We search for the share of Pt replaced by Sn that sets the lattice parameter c of PtSe2 (CdI2 type) to 5.17 Å within 0.06 Å. Each run uses PBE+D3(BJ) in the unnamed code. Calculations are available only at 0, 33.3, 66.7 and 100 %.

We start at 0 %. This gives 4.83 Å. The opening run, at an extreme setting, returns too low a value. This leaves settings on one side only. With 66.7 %, the result is 5.66 Å.

A linear estimate from the last two runs points to about 27 %. We run the closest available setting, 33.3 %. This yields 5.17 Å. It matches 5.17 Å within the tolerance. The search ends after three runs.